Calculations with PBE, performed in GPAW, are used to find the biaxial strain in the (0001) plane that brings the density of TiMn2 (P6_3/mmc) to 6.97 g/cm³ within 0.01 g/cm³. Only the settings -2, -1, 0, +1 and +2 % could be sampled in the runs.

At 0 %, a value of 6.90 g/cm³ is obtained. Because stretching a crystal usually lowers its density, and the current value is too low, the search was moved to −1 %. There, 6.97 g/cm³ was obtained. The target value, 6.97 g/cm³, is thus reached within the tolerance, and the search was stopped.